### Identification of a crystal with a prescribed ionisation energy among films that contain magnesium

Among 11 films that contain magnesium, the one with an ionisation energy of 8.3 eV, within 0.1 eV, is sought. The ionisation energy is calculated for one candidate at a time with HSE06@PBE in GPAW. Structural relaxation was carried out with r2SCAN before the calculations reported here. Values of band gap from earlier calculations are given below for all candidates.

| candidate | crystal structure | film | band gap (eV) |
|---|---|---|---|
| MgTaNbO6(100) | P-42_1m | 7.1 Å | 4.83 |
| MgHg2S3(11-20) | P3m1 | 8.2 Å | 2.22 |
| Mg2Cd2HgTeSe4(100) | C2 | 4.8 Å | 2.10 |
| LiMgAs(110) | half-Heusler | 4.4 Å | 2.27 |
| MgZnO2(11-20) | P3m1 | 4.9 Å | 3.94 |
| MgTe(10-10) | wurtzite | 4.0 Å | 3.67 |
| MgPbSe2(11-20) | R-3m | 6.1 Å | 0.81 |
| MgCdHgTe3(010) | Imm2 | 4.6 Å | 2.38 |
| MgCdTe2(11-20) | R3m | 11.4 Å | 2.47 |
| MgHf2O5(010) | Cmcm | 10.3 Å | 5.13 |
| Mg2Si(111) | antifluorite | 7.3 Å | 1.20 |

For films that contain magnesium, a larger band gap has been found in earlier results to go mostly with a higher ionisation energy, and the selection was guided accordingly. Starting with Mg2Si(111), a value of 3.7 eV is obtained. As the value falls short of the target, a candidate with a larger band gap is chosen, namely MgHf2O5(010) (5.13 eV), which yields 8.3 eV. This crystal is thus the one sought, and no further candidates were calculated. In total, two runs were made.